**The biaxial strain in the (11-20) plane required for a target minimum direct gap in Ga2InP3 (P3m1)**

The aim was to find the biaxial strain in the (11-20) plane for which the minimum direct gap of Ga2InP3 (P3m1) equals 1.424 eV within 0.005 eV. All runs used G0W0@LDA in ABINIT 10.8.3. These calculations were performed on structures relaxed earlier with PBE. Calculations are available only at the following settings: -3.6, -2.4, -1.2 and 0 %.

The search started at 0 % with a result of 1.355 eV. A value below the target at the limiting setting restricted the search to the settings on the opposite side. Accordingly, -2.4 % was chosen for the second run, and it gave 1.462 eV. A linear estimate from the last two results places the target near -1.5 %. At the closest available setting, -1.2 %, we obtain 1.425 eV. The result is within the tolerance, so no further runs were required.